# Dependence of the strain normal to the plane of Si4GeSnC4 (P3m1) on the biaxial strain in the (10-10) plane

At which biaxial strain in the (10-10) plane does the strain normal to the plane of Si4GeSnC4 (P3m1) come to -1.45 %, within 0.20 %? I answered this with calculations using MACE-MPA-0 in MACE. Only -2, -1, +1 and +2 % can be used as settings.

The first run, at -2 %, gives 1.61 %.

I found the value to be too high. As a crystal that is stretched in a plane usually gets thinner across it, the next setting to try was -1 %, and it gave 0.78 %.

A straight line through the last two runs reaches the target at about +1.7 %. The nearest available setting is +2 %, which gives -1.40 %.

This is within the tolerance of the target, so I stopped the search here.

For reference, all of these runs are collected in the following table in the order I made them.

| strain (%) | normal strain (%) |
|---|---|
| -2 | 1.61 |
| -1 | 0.78 |
| 2 | -1.40 |